**Finding the share of Co replaced by Ni that gives CoSi2 (fluorite) a chosen density**

The share of Co replaced by Ni is adjusted until the density of CoSi2 (fluorite) lies within 0.010 g/cm³ of 4.860 g/cm³. Each run uses PBEsol as implemented in VASP. Only the settings 0, 25, 50, 75 and 100 % are accessible in the calculations.

A first calculation is made at 50 %. It yields 5.034 g/cm³. The result lies above the target. To find the direction, a second run follows at 25 %, giving 5.065 g/cm³.

The change led away from the target. Reversing direction, the next run is at 75 %. It gives 4.968 g/cm³. The direction was correct, but the step was too short. At 100 %, the result is 4.858 g/cm³. The target was 4.860 g/cm³, and this result lies within the tolerance. The search therefore ends.